### Finding the wanted surface energy among films with (110) faces

This exercise looks for a surface energy of 0.87 J/m², within 0.07 J/m², among 9 films with (110) faces. Candidates are run one after the other with PBEsol in VASP 6.6.1.

The following table gives the mean nearest-neighbour distance of the candidates, taken from earlier calculations.

```json
[
  {"candidate": "LuInCu2(110)", "crystal structure": "Heusler", "film": "4.6 Å", "mean nearest-neighbour distance (Å)": 2.709},
  {"candidate": "CoNiB(110)", "crystal structure": "Fmmm", "film": "7.1 Å", "mean nearest-neighbour distance (Å)": 2.018},
  {"candidate": "Li2S(110)", "crystal structure": "antifluorite", "film": "4.0 Å", "mean nearest-neighbour distance (Å)": 2.362},
  {"candidate": "MgCdTe2(110)", "crystal structure": "I-42d", "film": "11.4 Å", "mean nearest-neighbour distance (Å)": 2.760},
  {"candidate": "AlGaAu(110)", "crystal structure": "half-Heusler", "film": "10.6 Å", "mean nearest-neighbour distance (Å)": 2.592},
  {"candidate": "Al3Cu2Ag(110)", "crystal structure": "P2/m", "film": "9.5 Å", "mean nearest-neighbour distance (Å)": 2.447},
  {"candidate": "Al4Ni3(110)", "crystal structure": "C2/m", "film": "7.2 Å", "mean nearest-neighbour distance (Å)": 2.359},
  {"candidate": "Mn2CoNi(110)", "crystal structure": "P4/mmm", "film": "4.0 Å", "mean nearest-neighbour distance (Å)": 2.372},
  {"candidate": "HgPtSn(110)", "crystal structure": "half-Heusler", "film": "11.3 Å", "mean nearest-neighbour distance (Å)": 2.747}
]
```

Earlier results for films with (110) faces suggest a rule. Those with a larger mean nearest-neighbour distance mostly show a lower surface energy, and this steers the choice.

For MgCdTe2(110), the first candidate, the calculation gives 0.32 J/m². We need a higher value and therefore a smaller mean nearest-neighbour distance. The next candidate, AlGaAu(110) (2.592 Å), yields 1.13 J/m². Drawing a straight line through the last two results gives a mean nearest-neighbour distance of about 2.646 Å for the target. Next, then, is LuInCu2(110) (2.709 Å), with 1.39 J/m². The result for LuInCu2(110) moved away from the target, against the rule of thumb. The mean nearest-neighbour distance is therefore not all that counts, and the search goes on. Since the value is above the target, the next choice is HgPtSn(110), whose mean nearest-neighbour distance is larger at 2.747 Å. The result is 0.84 J/m². This crystal is the one that was looked for, and the search ends.